Using LAMMPS with Stillinger-Weber, the Debye temperature is calculated for one candidate at a time, to find which of 14 crystals that contain cadmium has a value of 194 K, within 4 K. The following table shows the volume per atom of the candidates, which is known from earlier calculations.

| candidate | structure | volume per atom (Å³) |
|---|---|---|
| ZnCd7Te4Se2S2 | Pm | 29.243 |
| Zn2Cd2TeSeS2 | Fmm2 | 25.105 |
| Cd4TeS3 | P3m1 | 26.872 |
| Zn3Cd5SeS7 | P3m1 | 23.132 |
| Cd6Te5S | P-4m2 | 32.334 |
| Cd5Te3SeS | Pm | 30.714 |
| Cd4TeSeS2 | P3m1 | 27.617 |
| Zn2CdTe3 | P3m1 | 30.128 |
| Cd5HgTe5S | Cm | 32.266 |
| ZnCd3Te4 | P-43m | 32.518 |
| Cd3SeS2 | Imm2 | 25.754 |
| Cd6TeSe4S | P3m1 | 28.145 |
| Cd6TeSe3S2 | Pm | 27.659 |
| Cd7HgTe2S6 | P3m1 | 26.905 |

For crystals that contain cadmium, previous calculations suggest that a larger volume per atom usually goes together with a smaller value of the Debye temperature. The search made use of this trend.

Cd7HgTe2S6 is calculated first, with a result of 262 K.

Since the result is above the target, a crystal with a larger volume per atom is chosen next. This is Cd5HgTe5S, whose volume per atom is 32.266 Å³, and it gives 193 K.

This is within the tolerance of the target, so this crystal is the one that was looked for.